The target is a band gap of 1.33 eV, with a tolerance of 0.10 eV, and the candidates are 12 crystals of space group R3. Their band gap is calculated individually with PBEsol in CP2K 2026.2.

The following table lists the candidates together with the mean atomic mass of each, already known.

| candidate | mean atomic mass (u) |
|---|---|
| Cd2GeSnO6 | 51.22 |
| Nb2GeO6 | 39.38 |
| Y3ScO6 | 40.77 |
| FeIr3Sn4 | 138.42 |
| TiCd2SnO6 | 48.74 |
| Nb2SnO6 | 44.50 |
| NbAgS3 | 59.39 |
| Co3IrSi4 | 60.17 |
| PtIr3Sn4 | 155.82 |
| KLiTaNbO6 | 41.59 |
| Nb2PbO6 | 54.33 |
| MgZn2O3 | 33.84 |

For crystals of space group R3, previous calculations indicate that the band gap is mostly smaller where the mean atomic mass is higher. The candidates are selected on this basis.

1. For FeIr3Sn4, the first candidate, the calculation gives 0.00 eV.
2. This is too low, so a crystal with a lower mean atomic mass is taken next: Co3IrSi4, with a mean atomic mass of 60.17 u. It gives 0.00 eV.
3. The result falls short of the target. The next candidate is therefore MgZn2O3, whose mean atomic mass is lower at 33.84 u. Its result is 1.27 eV.

This crystal is therefore the one sought, and the search ends.